The goal here is to find, among 10 crystals of space group Pm-3m, a crystal with a volume per atom of 12.167 Å³, within 0.700 Å³. Each candidate is calculated separately with AM05 in VASP. We already have the mean atomic mass for all candidates, as listed below.

```
candidate  mean atomic mass (u)
Hf3TiN4                      80
Al3InSe4                     64
Ti4CN3                       31
Zr3HfC4                      63
Se                           79
Pb4Se3S                     137
Ge4Se3S                      70
Sn4Se3S                      93
YB6                          22
Sn                          119
```

Among crystals of space group Pm-3m, earlier results suggest that the volume per atom is mostly larger when the mean atomic mass is higher. The search makes use of this trend.

A first calculation for Al3InSe4 gives 21.065 Å³.

That is too high. Moving to a lower mean atomic mass, we take YB6, whose mean atomic mass is 22 u. Its result is 9.681 Å³.

The linear estimate from the last two results is a mean atomic mass of about 31 u. The closest remaining candidate is Ti4CN3, with 31 u, and it yields 9.404 Å³.

The result for Ti4CN3 moved away from the target, against the rule of thumb. So the mean atomic mass is not all that counts. The search goes on. Since the result is below the target, we look for a higher mean atomic mass. Zr3HfC4, at 63 u, gives 12.556 Å³.

That is close enough to 12.167 Å³, and the search among the crystals is complete.